Searching for a wanted effective electron mass across crystals of space group P3m1 that contain sulfur

The task is to pick, from 10 crystals of space group P3m1 that contain sulfur, a crystal whose effective electron mass is 0.120 mₑ, give or take 0.020 mₑ. Each candidate is calculated in turn with PBE, using VASP.

Earlier calculations give us the band gap of every candidate. These values are collected in the following table.

```
candidate    band gap (eV)
Zn3Cd3Se2S4            0.7
LiYSO                  2.2
Mg2ZnTe2S              0.6
BeCd3Se2S2             1.0
ZnPbS2                 0.9
RbLiS2                 1.2
Mg3Cd3SeS5             1.6
ZnHgS2                 0.4
KLiS2                  1.2
CsLiS2                 1.0
```

Earlier results for crystals of space group P3m1 that contain sulfur show that those with a larger band gap mostly have a larger effective electron mass as well. We can use this to guide our choice among the candidates. Our first choice is LiYSO, and the calculation gives 0.816 mₑ. The result is above the target. Moving to a smaller band gap leads to Zn3Cd3Se2S4, whose band gap is 0.7 eV. The calculation gives 0.112 mₑ. That is within the tolerance, which means we have found the crystal we wanted.